Finding the strain along [001] under uniaxial stress that gives La4BiSb3 (Pm-3m) a wanted density

The question is which strain along [001] under uniaxial stress gives La4BiSb3 (Pm-3m) a density of 6.594 g/cm³, to within 0.008 g/cm³, and it is answered by r2SCAN calculations in VASP. Calculations are available only at -2.25, -1.5, -0.75 and 0 %, so the answer has to be chosen from among these settings.

A first calculation at 0 % yields 6.576 g/cm³. As the value we have is too low, we use the fact that stretching a crystal usually lowers its density to decide where to go next. This points to -0.75 %, for which the calculation gives 6.614 g/cm³. Since no further setting lies between -0.75 % and 0 %, and neither of their results is within the tolerance of the target, no setting satisfies the condition. The closest is 0 %, which gives 6.576 g/cm³. Linear interpolation between the two results suggests that 6.594 g/cm³ would be met at about -0.36 %.